Which of 10 crystals that contain aluminium has a maximum zone-centre phonon frequency without LO shift of 495 cm⁻¹, within 30 cm⁻¹? We calculate the maximum zone-centre phonon frequency without LO shift one candidate at a time with r2SCAN+rVV10 in the unnamed code.

From earlier calculations, the volume per atom of each candidate is already known:

```
candidate	structure	volume per atom (Å³)
Al4Se3S	P3m1	24.211
HfAl2PbO6	P4/mmm	10.053
AlSnTe3	P-31m	32.276
Ca4TaNbAl2O12	I4/mmm	11.458
Ba2TaAlO6	Fm-3m	12.563
AlGeTe3	P-31m	29.859
AlPbTe3	P-31m	31.528
AlSiTe3	P-31m	29.164
GaAlN2	P3m1	10.843
AlInBN3	P3m1	10.470
```

For crystals that contain aluminium, earlier results show that the maximum zone-centre phonon frequency without LO shift is mostly lower where the volume per atom is larger. We let this guide the search. First up is GaAlN2, which gives 724 cm⁻¹. The value is above the target. A larger volume per atom is therefore sought, and Ba2TaAlO6 (12.563 Å³) is calculated next, giving 791 cm⁻¹. The result for Ba2TaAlO6 moved away from the target, against the rule of thumb, so the volume per atom is not all that counts. The search goes on. A larger volume per atom should bring the value down. So we try Al4Se3S, at 24.211 Å³. The result is 471 cm⁻¹. This crystal meets the target, and the search ends after three runs.